## Matching a target density within crystals that contain carbon

This report follows a search among 14 crystals that contain carbon. The target is a density of 4.9 g/cm³ within 0.3 g/cm³, and we calculate each candidate with PET-OMat-S in UPET.

We already know the mean atomic mass of all candidates, as the following table shows.

```
candidate           mean atomic mass (u)
HfTa2W2C5 (Imm2)                      97
Mn6AlCuC2 (P4/mmm)                    44
ZnBC (P-6m2)                          29
Si2Ge3Sn2C (Fmm2)                     65
TaNbCN (Cm)                           75
Hf4Al2CN (P-3m1)                      99
Hf2WMo2C5 (R-3m)                      79
HfSi2C3 (I-4m2)                       45
TiV2C (Cmcm)                          40
TiTaWC3 (Imm2)                        75
Ge2Pb5C3 (Imm2)                      122
TiNbSiC (R3m)                         45
HfVSiC (P4/mmm)                       67
HfMo2CN2 (P3m1)                       68
```

Earlier results for crystals that contain carbon show that those with a higher mean atomic mass mostly have a higher density, and this guides the choice.

We start with HfSi2C3, which gives 6.1 g/cm³.

The last value lies above the target, so the next candidate needs a lower mean atomic mass. We choose TiV2C (40 u), which gives 5.8 g/cm³.

We are above the target and move to a lower mean atomic mass: ZnBC, at 29 u, yields 4.9 g/cm³.

The result identifies this crystal as the one sought, which completes the search.